Screening crystals of space group Cm for a particular formation energy

Among 11 crystals of space group Cm, the search is for a crystal with a formation energy of -2.495 eV/atom, allowing 0.090 eV/atom. Each candidate's formation energy is computed in turn with MACE-MPA-0+D3(BJ) in MACE.

The mean atomic mass is already known for each candidate and is listed in the following table.

```
candidate      mean atomic mass (u)
GaInSbAs                      95.31
Zr2N2O                        45.29
Al2SbP                        51.67
In3Sb3Te5SeS3                101.53
Ga4Sb3As                      89.89
InSb3Te3Se3                  109.98
Al3GaSbAs3                    62.15
Bi2Sb2Te4SeS                 128.29
Sn4Se3S5                      72.67
LuAl2GaO6                     39.47
AlGa5As6                      68.76
```

The choice of candidates is guided by a trend seen in earlier results for crystals of space group Cm, in which a higher mean atomic mass is mostly accompanied by a higher formation energy. For Al2SbP, the first crystal examined, the result is -0.294 eV/atom. Since the value is too high, the next candidate should have a lower mean atomic mass. LuAl2GaO6, with 39.47 u, gives -3.057 eV/atom. A linear estimate from the last two results gives a mean atomic mass of about 41.95 u. Zr2N2O is nearest among those left. Its mean atomic mass is 45.29 u, and it gives -2.174 eV/atom. After three runs, the search closes without a match. Taken together with the rule that guided it, the results point to a crystal whose mean atomic mass lies between 39.47 u and 45.29 u, yet none of the remaining candidates falls in that range. The nearest result was that of Zr2N2O, at -2.174 eV/atom.